# KCl (rock salt): adjusting the biaxial strain in the (110) plane to reach a set density

The task in this exercise is to find the biaxial strain in the (110) plane that brings the density of KCl (rock salt) to 1.984 g/cm³, to within 0.005 g/cm³, using PET-OMAD-S as implemented in UPET. Calculations are available only at the following settings: -2, -1, 0, +1 and +2 %.

At -2 %, the first result is 2.086 g/cm³.

Recall that stretching a crystal usually lowers its density. The value so far being too high, the next run takes -1 %, and the result is 2.061 g/cm³.

Drawing a straight line through the last two points gives an estimate of about +2.1 %. We run the nearest setting, +2 %, and get 1.987 g/cm³.

That value lies close enough to the target of 1.984 g/cm³, and the search stops after three runs.